### A target substitution energy among point defects in crystals that contain cobalt

We have 10 point defects in crystals that contain cobalt and want the one whose substitution energy is 0.862 eV, within 0.060 eV. Each candidate gets its own MACE-MPA-0 calculation in MACE, one after another.

From earlier calculations we already know the change in volume per atom of each candidate, which is listed here:

```
candidate    crystal structure                      defect  change in volume (%)
MnGaCo2                Heusler  Cu-doped, cell of 32 atoms                   0.0
Al3CoCuIr                 P4mm  Ga-doped, cell of 24 atoms                   0.3
Al5Co2                P6_3/mmc  Zn-doped, cell of 28 atoms                   0.0
VCo2Si6                  P-3m1  In-doped, cell of 36 atoms                   1.8
Al2CoNi3                  P4mm  Si-doped, cell of 24 atoms                  -1.1
ScNbCo2Sb2                 R3m  Lu-doped, cell of 24 atoms                   0.9
FeCo2Ge                Heusler  Au-doped, cell of 32 atoms                   2.4
ZrCo2Si2                I4/mmm  Bi-doped, cell of 25 atoms                   1.8
La3Co4Sn13               Pm-3n  Al-doped, cell of 40 atoms                  -0.8
Ti3Co3Si2Ge                P-6  Ga-doped, cell of 27 atoms                   0.6
```

Earlier results for point defects in crystals that contain cobalt show that a larger change in volume per atom mostly goes with a higher substitution energy, and we use that to pick the next candidate.

1. The first calculation is for Au-doped FeCo2Ge, and the result is 1.815 eV.
2. The value lies above the target. A crystal with a smaller change in volume per atom should help, so Bi-doped ZrCo2Si2 (1.8 %) is next, giving 4.433 eV.
3. The rule of thumb let us down with Bi-doped ZrCo2Si2, whose result moved away from the target. The change in volume per atom is only part of the picture, and we continue. We're above the target, so we pick Si-doped Al2CoNi3, whose change in volume per atom of -1.1 % is smaller. That gives -0.371 eV.
4. The value is too low. The next choice is therefore Cu-doped MnGaCo2, which has a larger change in volume per atom of 0.0 %, and its result is 0.868 eV.

With that result, close to 0.862 eV, this crystal is the one the search was looking for.